**Adjusting the biaxial strain in the (001) plane until ZrO2 (Pca2_1) has the required strain normal to the plane**

Which biaxial strain in the (001) plane puts the strain normal to the plane of ZrO2 (Pca2_1) at -0.7 %, within 0.1 %? Calculations with PET-OMAD-S in UPET settle it. Runs are only available at -1, -0.5, +0.5 and +1 %.

A first run at -1 % gives 0.7 %.

Since a crystal that is stretched in a plane usually gets thinner across it and the value so far is too high, -0.5 % is the next setting to try. It gives 0.3 %.

Right direction, but not far enough, so next is +1 %: -0.7 %.

That is close enough, so the search stops after three runs.

Full list of runs, in the order in which they were done:

| strain (%) | normal strain (%) |
|---|---|
| -1 | 0.7 |
| -0.5 | 0.3 |
| 1 | -0.7 |